The biaxial strain in the (001) plane needed for a target density in SrTiO3 (P4mm)

We want the biaxial strain in the (001) plane at which SrTiO3 (P4mm) has a density of 5.089 g/cm³, to within 0.010 g/cm³. To find it we run PBEsol in the unnamed plane-wave code at several settings. Only -0.8, 0, +0.8 and +1.6 % are available as settings for a run.

Starting point: 0 %, which gives 5.163 g/cm³. The value so far is too high. Since stretching a crystal usually lowers its density, the next setting to try is +0.8 %, which gives 5.115 g/cm³.

From the last two runs, a straight line predicts the target at roughly +1.23 %. The nearest setting on offer is +1.6 %. It yields 5.060 g/cm³. Between the neighbouring settings +0.8 % and +1.6 % the result passes through 5.089 g/cm³, but neither run lands within the tolerance. The nearest is +0.8 % with 5.115 g/cm³. A straight line between the two results puts the crossing at about +1.18 %. No setting is found.